We look for a crystal among 13 crystals of space group R-3m with a Young's modulus of 72.97 GPa. A deviation of up to 10.00 GPa is accepted. Each candidate is calculated separately with SIESTA at the optB88-vdW level. The table below shows the mean nearest-neighbour distance for each candidate. These values come from earlier calculations.

```
candidate,mean nearest-neighbour distance (Å)
FeCl2,2.4766
YGaN2,2.2854
BaSrF4,2.5339
ZnGeN2,2.1157
ZnSiN2,2.0123
Sr2NF,2.6207
CoCl2,2.4437
HgCl2,2.7342
Mg3ZnO4,2.1284
SrPbF4,2.5134
CdCl2,2.6749
Ge2SeS,2.7977
Cd,3.0626
```

In earlier results for crystals of space group R-3m, candidates whose mean nearest-neighbour distance is larger mostly have a Young's modulus that is lower. We rely on this when choosing. The first candidate is Mg3ZnO4. Its Young's modulus comes out as 251.81 GPa. This is too high. So we pick a crystal with a larger mean nearest-neighbour distance: CdCl2, at 2.6749 Å. It gives 28.46 GPa. The last two results suggest, by a straight line, a mean nearest-neighbour distance of about 2.5660 Å. Among those left, BaSrF4 is nearest with 2.5339 Å. It yields 80.38 GPa. This is the crystal the search was after. It took three runs to find it.